Calculations with PBEsol in Quantum ESPRESSO were made, one candidate at a time, to find which of 9 crystals of the CdI2 type had a maximum atomic spin moment of 1.483 μB within 0.060 μB. Earlier calculations had already given the volume per atom of every candidate. These values are listed below.

| candidate | volume per atom (Å³) |
|---|---|
| CoIr2 | 13.01 |
| FeCo2 | 10.68 |
| NiPt2 | 13.69 |
| Co2Ni | 10.36 |
| Fe2Ni | 11.00 |
| Co2Cu | 10.70 |
| Ni2Pd | 12.02 |
| Co2Ru | 11.53 |
| Ni2Pt | 12.26 |

For crystals of the CdI2 type, a larger volume per atom had mostly gone with a smaller maximum atomic spin moment in earlier results, and this was used to decide which candidate to try. First, FeCo2 was calculated: 2.386 μB. Since the value exceeded the target, Ni2Pt, with its larger volume per atom of 12.26 Å³, was taken next, giving 0.773 μB. By a straight line through the last two points, the target lay at a volume per atom of about 11.56 Å³. Among the remaining candidates Co2Ru was nearest (11.53 Å³) and gave 1.516 μB. This crystal met the target within the tolerance, so the search ended here.